Selecting from crystals of space group R-3c that contain oxygen by band gap

Which of 10 crystals of space group R-3c that contain oxygen has a band gap of 0.95 eV, to within 0.10 eV? Each candidate is calculated in turn with PBE in the unnamed code. Earlier calculations give the following volume per atom for the candidates:

| candidate | volume per atom (Å³) |
|---|---|
| LiNbO3 | 10.9 |
| Mg3O2 | 12.5 |
| V2O3 | 9.7 |
| Hg3O2 | 21.8 |
| Si3O | 12.9 |
| Mg2O3 | 11.2 |
| Ga2O3 | 10.1 |
| Sn3O2 | 19.5 |
| In2O3 | 13.2 |
| Tl3O2 | 25.5 |

For crystals of space group R-3c that contain oxygen, previous results suggest that the band gap is mostly smaller when the volume per atom is larger, and the candidates are chosen with this in mind. First, LiNbO3 is calculated: 2.50 eV. The result exceeds the target, so a crystal with a larger volume per atom is needed. Sn3O2, with 19.5 Å³, gives 0.00 eV. The result falls short of the target, so a crystal with a smaller volume per atom is needed. In2O3, with 13.2 Å³, gives 0.97 eV. This is the crystal that matches 0.95 eV, so the search finishes here.